The task is to find the biaxial strain in the (001) plane that brings the density of Ta3NbO10 (Pm) to 6.69 g/cm³, within 0.01 g/cm³. Each run is a calculation with SevenNet-l3i5 in SevenNet. The choice of setting is limited. A run can be made at -1, 0, +1 and +2 % only.

The first run, at +2 %, gives 6.46 g/cm³.
So far the result is too low. It is known that stretching a crystal usually lowers its density. The search therefore moves to 0 %. The value there is 6.61 g/cm³.
Drawing a straight line through the last two points, we expect the target near -1.1 %. The run at -1 %, the nearest setting, gives 6.68 g/cm³.
The target of 6.69 g/cm³ is thus met. The search required three runs.